Question: which of these 10 crystals that contain indium reaches a band gap of 1.10 eV, within 0.04 eV? We answer it with LDA in GPAW, one candidate per run.

Below is the mean atomic mass of each candidate. These values are already known.

| candidate | mean atomic mass (u) |
|---|---|
| TiInFeCo (F-43m) | 69.4 |
| In2CdTe4 (I-4) | 121.8 |
| ScInSe3 (P6_3/mmc) | 79.3 |
| Li2In2Se3S (C2) | 64.1 |
| AlGa2InSb3As (Cm) | 90.2 |
| In3NiPd (P3m1) | 101.9 |
| GaInBiP (Pmm2) | 106.1 |
| In2BiAs (I-42d) | 128.4 |
| In4AsP3 (Pmm2) | 78.4 |
| InAlN2 (P3m1) | 42.5 |

Among crystals that contain indium, the band gap is mostly smaller where the mean atomic mass is higher. This is known from earlier results. We choose candidates with it in mind. For In2BiAs, the first candidate, the band gap is 0.00 eV. This is too low. So we pick a crystal with a lower mean atomic mass: In4AsP3, with 78.4 u. It gives 0.33 eV. The value is below the target. So the next crystal should have a lower mean atomic mass. InAlN2 has 42.5 u, and it gives 1.10 eV. So this crystal is the one we wanted. We stop.